## Finding the share of Al replaced by In that gives Al (fcc) the wanted volume per atom

At which share of Al replaced by In does Al (fcc) have a volume per atom of 18.6 Å³? We accept a deviation of 0.5 Å³. The calculations use PBEsol in VASP 6.6.1. Only the settings 0, 25, 50, 75 and 100 % can be used for the runs.

We start at 50 %. The result is 21.1 Å³.

This is too high. One run does not show which way to go. So we make a second run at 0 %. It gives 16.2 Å³.

A linear estimate from the last two runs gives about 24 %. The nearest setting available is 25 %. There we get 18.6 Å³.

At 25 % we get 18.6 Å³. This meets the target of 18.6 Å³. It took three runs.